**Finding a crystal with a wanted volume per atom among crystals of space group Cmc2_1**

In this example, the question is which of 11 crystals of space group Cmc2_1 has a volume per atom of 9.829 Å³, within 0.700 Å³. We calculate the volume per atom for one candidate at a time, using PET-OMat-S in UPET 0.3.1. To guide the choice, the table below gives the known mean atomic mass for every candidate.

```
candidate  mean atomic mass (u)
AlGa2P3                   43.23
CdPb2As2                 135.33
Si2N2O                    20.04
Al3PN2                    23.32
B3P2N                     18.06
Pd3PtGe4                 100.61
Ga2InAs3                  79.84
Na2FeO3                   24.97
Li2FeO3                   19.62
Na2VO3                    24.15
HfGeTe4                  126.92
```

Since earlier results for crystals of space group Cmc2_1 show that a higher mean atomic mass mostly comes with a larger volume per atom, the mean atomic mass gives us a hint about where to look. First on the list is Si2N2O, which gives a volume per atom of 12.156 Å³. Because the result is too high, we choose B3P2N, whose mean atomic mass of 18.06 u is lower. Its result is 9.570 Å³. That value is close enough to the target of 9.829 Å³, and this crystal is the one the search was after. It took two runs.